### Selecting among crystals of space group R3 by band gap

Using mBJ in VASP 6.6.1, we calculate the band gap of 13 crystals of space group R3 one by one until a value of 4.255 eV, within 0.100 eV, is found. Prior to these calculations, the structures were relaxed with PBE.

The mean atomic mass of each candidate is already known and is listed below.

| candidate | mean atomic mass (u) |
|---|---|
| MgTi2ZnO6 | 28 |
| Li2NbPO6 | 23 |
| Li2NbAsO6 | 28 |
| Co3RhSi4 | 49 |
| Mg2WGeO6 | 40 |
| Ca2ZrHfS6 | 54 |
| TiBe2GeO6 | 23 |
| ScAlO3 | 24 |
| LaFe2BiO6 | 56 |
| Na2TaNbO6 | 42 |
| Li2NbBiO6 | 41 |
| Ga2InN3 | 49 |
| Li2NbSbO6 | 32 |

Earlier results for crystals of space group R3 show that those with a higher mean atomic mass mostly have a smaller band gap. This guides the choice of candidates.

As the first candidate, Co3RhSi4 has a band gap of 0.000 eV. Since the result falls short of the target, the next candidate has a lower mean atomic mass. This is Li2NbPO6 (23 u), which gives 4.204 eV. This matches the target of 4.255 eV, so the search ends with this crystal.